The volume per atom of CoCu2Sn (Heusler) was to be brought to 13.75 Å³, within 0.04 Å³, by choosing the pressure. Each run used MACE-MPA-0 in MACE 0.3.16. Runs were possible only at 0, 2, 4 and 8 GPa.

Run 1 was made at 0 GPa and gave 13.96 Å³. The value so far was too high. Since pressure lowers the volume per atom, the next run used 4 GPa, which gave 13.53 Å³. A straight line through the two latest runs gave about 2.0 GPa for the target, so the next run was at 2 GPa, the closest available. It gave 13.73 Å³. This was close enough to 13.75 Å³ to end the search. In total it took three runs.